Calculations with Stillinger-Weber, carried out in LAMMPS for one candidate after another, are used to find which of 11 crystals of space group R3m that contain sulfur has a Debye temperature of 267 K within 4 K.

Already available for all candidates is the mean atomic mass, listed in the following table.

| candidate | mean atomic mass (u) |
|---|---|
| Zn4CdSe3S2 | 67.50 |
| ZnHg4S5 | 102.80 |
| Zn3Cd2Se2S3 | 67.51 |
| Zn3HgSeS3 | 71.49 |
| Cd5TeSeS3 | 86.48 |
| Zn5SeS4 | 53.41 |
| ZnCd3Te3S | 102.18 |
| Zn4CdSeS4 | 58.11 |
| Zn4CdSe4S | 72.19 |
| Cd8TeSe4S3 | 89.93 |
| Cd5Hg2S7 | 84.83 |

In the search that follows, one guide is the trend seen earlier for crystals of space group R3m that contain sulfur: where the mean atomic mass is higher, the Debye temperature is mostly lower.

The first candidate is Zn4CdSeS4, whose Debye temperature comes out at 329 K. Above the target as it is, this result calls for a crystal with a higher mean atomic mass. The choice falls on Cd5Hg2S7, with 84.83 u, which gives 286 K. A straight line through the last two results puts the target at a mean atomic mass of about 96.64 u. Of the crystals left, ZnCd3Te3S comes nearest, at 102.18 u, and gives 215 K. According to a straight line through the two most recent results, the target corresponds to a mean atomic mass of about 89.47 u. Of the crystals not yet calculated, Cd8TeSe4S3, with 89.93 u, lies nearest, and it gives 267 K. Since this falls within the tolerance, the search is complete and this crystal is the answer.